The target was a lattice parameter c of 5.9121 Å, within 0.0008 Å, for Ge3Sn (P-4m2), to be reached by choosing the share of Ge replaced by Al. The calculations were done with PBEsol in VASP 6.6.1. The calculations could be set up only at the following settings: 0, 4.17, 8.33 and 16.67 %.

The search began at 0 %, which gave 5.9174 Å. Because the first run had already used an extreme setting and its value was too high, the search could only move in one direction. The next run used 8.33 %, which gave 5.9125 Å. That value was close enough to 5.9121 Å, and the search stopped there, having taken two runs.